We searched for the share of Sn replaced by Pb that gave SiGeSn2 (Pmm2) a volume per atom of 28.7 Å³, within 0.1 Å³. The calculations used LDA in the unnamed code. The answer had to come from runs at 0, 25, 50, 75 and 100 %. Those were the only settings allowed.

At 50 %, the first run gave 28.1 Å³. The result fell short. We needed a second point, so we ran at 25 %. The value was 27.5 Å³. A linear estimate put the target at about 75 %. The next run used 75 %, the nearest setting. Result: 28.7 Å³. The target was 28.7 Å³, and this result fell within the tolerance. The search ended.